### Finding the pressure that gives In2Ge2O7 (Fd-3m) a chosen band gap

For In2Ge2O7 (Fd-3m), we look for the pressure at which the band gap equals 2.192 eV within 0.010 eV. Each run uses r2SCAN+D3(BJ) in VASP 6.6.1. The calculations cover only the settings 0, 2, 4 and 6 GPa.

A first calculation at 0 GPa returns 2.099 eV. An extreme setting starts the search, and its result falls short of the target. This leaves candidates on one side only. Among them, 4 GPa comes next and gives 2.272 eV. Drawing a straight line through the last two results, we expect the target at about 2.2 GPa. The nearest setting we can use is 2 GPa, which yields 2.187 eV. The value falls within the tolerance, which concludes the search.